Our target is a change in volume per atom of -2.699 % for FeCo9 (P-6m2), with a tolerance of 0.100 %. The setting we vary is the pressure, and each run uses PBE in VASP 6.6.1. The workflow can run calculations only at 1.5, 3, 4.5 and 6 GPa.

We start at 1.5 GPa and obtain -0.713 %. With the first result too high and the first setting already at the edge of the range, there is only one direction left to search. Running 3 GPa next gives -1.420 %.

The linear estimate from the last two runs is about 5.7 GPa, so the next run is at 6 GPa, the nearest available setting. It gives -2.718 %. Since this is close enough to -2.699 %, within the tolerance, no further runs are needed. The search took three runs in total.